**Finding a crystal with a target effective electron mass among crystals that contain silicon**

The task is to pick, from 11 crystals that contain silicon, a crystal whose effective electron mass is 0.31 mₑ, within 0.01 mₑ. The effective electron mass is computed with r2SCAN+rVV10 in VASP, one candidate after another. The atomic positions and cell shapes were taken from a prior PBE relaxation. Earlier calculations give the minimum direct gap for every candidate, listed below.

```
candidate   structure  minimum direct gap (eV)
Hf5SiN8         F-43m                      1.6
SiGeO4         C222_1                      4.9
SiCO4          P4/nbm                      1.9
Cd2SiSnN4          Pc                      0.9
TiSi3C4          P3m1                      1.6
Si2CO6           C222                      6.5
Ba2HfSi2O8       P4bm                      4.9
SiO2           P3_121                      6.4
Zr5SiN8         F-43m                      1.3
SiGeSn2O8          Pm                      1.8
CdSi2SnO7          C2                      3.3
```

Among crystals that contain silicon, the earlier results show a trend: a larger minimum direct gap mostly comes with a larger effective electron mass. This tells us where to look. For the first calculation I took SiGeSn2O8. The result is 0.24 mₑ. The value is below the target. A crystal with a larger minimum direct gap is needed, so I took SiCO4 (minimum direct gap of 1.9 eV), and it gives 0.31 mₑ. So this is the one, and the search ends after two runs.